Finding the strain along [001] under uniaxial stress that gives LaLuO3 (Pnma) a chosen density

Let me now determine at which strain along [001] under uniaxial stress the density of LaLuO3 (Pnma) equals 8.31 g/cm³ to within 0.01 g/cm³. I calculate it with MACE-MPA-0+D3(BJ), running MACE 0.3.16. For this question I work with the settings 0, +1, +2 and +3 % only, because those are the ones at which a run can be done.

I begin at 0 %, which gives 8.38 g/cm³. The current result is too high. I use the fact that stretching a crystal usually lowers its density, so +1 % is the natural next step. It gives 8.35 g/cm³. From a straight line through the two latest points I estimate about +2.3 %. So I run at +2 %, the nearest setting available, and find 8.31 g/cm³. That meets the target 8.31 g/cm³ within the tolerance, and I stop.